# Band gap of AlSb (wurtzite) as a function of biaxial strain in the (0001) plane

For AlSb (wurtzite), the biaxial strain in the (0001) plane that gives a band gap of 0.647 eV within 0.040 eV is determined with LDA, using VASP 6.6.1. No settings other than 0, +0.75, +1.5 and +2.25 % can be used for runs.

At +0.75 %, a value of 0.863 eV is obtained in the first run. The value lies above the target. To establish the direction, a further run is made at +2.25 %, which gives 0.577 eV. The target is enclosed by the runs at +0.75 % and +2.25 %, so +1.5 % is calculated next and gives 0.752 eV. 0.647 eV is bracketed by the results for +1.5 % and +2.25 %, two neighbouring settings, but neither result is within the tolerance, so no setting is found. The nearest result, 0.577 eV, was obtained for +2.25 %. Interpolation along a straight line between the two gives about +1.95 %.